For ZnS (wurtzite), the share of Zn replaced by Hg is sought at which the band gap equals 1.82 eV to within 0.10 eV. The runs use r2SCAN in VASP. Calculations can be done at 0, 25, 50, 75 and 100 % and at no other setting.

The search begins at 100 %, with a result of 0.00 eV. A value that is too low at the outermost setting leaves a single direction open. The search therefore continues with 50 % and obtains 0.97 eV. A linear estimate from the last two runs puts the target at about 6 %. The nearest available setting, 0 %, gives 2.79 eV. The last two runs, joined by a straight line, point to about 27 %. At 25 %, the nearest setting available, the result is 1.75 eV. With this value the target of 1.82 eV is met, and no further run is needed.

All runs described in this section are collected in the following table in the order they were carried out.

```
share replaced (%)  band gap (eV)
100                          0.00
50                           0.97
0                            2.79
25                           1.75
```